Which of 13 crystals of four elements has a band gap of 1.72 eV, within 0.20 eV? The band gap is calculated for one candidate at a time with HSE06 in VASP. The calculations start from structures that had already been relaxed with LDA. The mean atomic mass of each candidate is already known and is listed below:

```
candidate     structure  mean atomic mass (u)
GaBSbAs             R3m                 69.30
W2MoSi3Ge3           C2                 85.09
ZrHfTi2O8            Pm                 41.12
Li3PSe3S             Cm                 40.10
ZnCdHgSe3          Imm2                102.55
AlGa2InO6            R3                 37.72
Ba6GeSnO2        P4/mmm                104.73
Zn2SiGeN4            Pc                 35.94
SrSc2TiO6            R3                 32.14
Sc2AlBiO6            R3                 42.19
Ba2ZrHfO6         Fm-3m                 64.04
Hf2NbIrO8          Cmm2                 64.17
Cs2Pb2Br3Cl3         Cm                102.63
```

Among crystals of four elements, a higher mean atomic mass has mostly gone with a smaller band gap in earlier results, and the search uses this as a guide.

The calculation for ZrHfTi2O8, the first candidate, gives 5.07 eV. Since the value is too high, the search turns to a higher mean atomic mass, choosing W2MoSi3Ge3 (85.09 u). It gives 0.24 eV. By a linear estimate from the last two results, the target lies near a mean atomic mass of 71.62 u. The closest remaining candidate is GaBSbAs (69.30 u), which gives 0.00 eV. The result for GaBSbAs does not follow the rule of thumb and lies further from the target. Other factors besides the mean atomic mass play a part, and the search goes on. Since the value is too low, the search turns to a lower mean atomic mass, choosing Sc2AlBiO6 (42.19 u). It gives 4.00 eV. A linear estimate places the target at a mean atomic mass of about 57.64 u. The nearest candidate still available is Ba2ZrHfO6, with 64.04 u, and its result is 4.93 eV. The result for Ba2ZrHfO6 moved away from the target, against the rule of thumb, so the mean atomic mass is not all that counts. The search continues. Since the value is too high, the search turns to a higher mean atomic mass, choosing Hf2NbIrO8 (64.17 u). It gives 1.82 eV. With this result the target is met, and the search among the crystals is complete.